The task is to find a crystal with a minimum direct gap of 0.31 eV, within 0.04 eV, among 8 crystals of space group Pm that contain selenium. The minimum direct gap of each candidate is computed separately with PBE+rVV10L in VASP. These calculations start from structures relaxed with PBE+D3(BJ). Known values of the mean atomic mass for the candidates are as follows.

```
candidate     mean atomic mass (u)
WMoSeS3                      75.82
WSeS                         98.29
Mo4Te2Se5S                   88.83
Bi3SbTe3Se3                 136.84
WMo3Se3S5                    72.41
Sc3SbTe3Se3                  87.63
Mo4Te3Se2S3                  85.06
Bi2Sb2Te3Se3                128.12
```

For crystals of space group Pm that contain selenium, earlier results indicate that the minimum direct gap is mostly smaller where the mean atomic mass is higher. The choice of candidates follows this trend.

1. A first calculation, for WMoSeS3, yields a minimum direct gap of 1.30 eV.
2. The result exceeds the target. We therefore choose Bi3SbTe3Se3, whose mean atomic mass is higher (136.84 u), and obtain 0.31 eV.

This crystal is the one sought, and the search ends.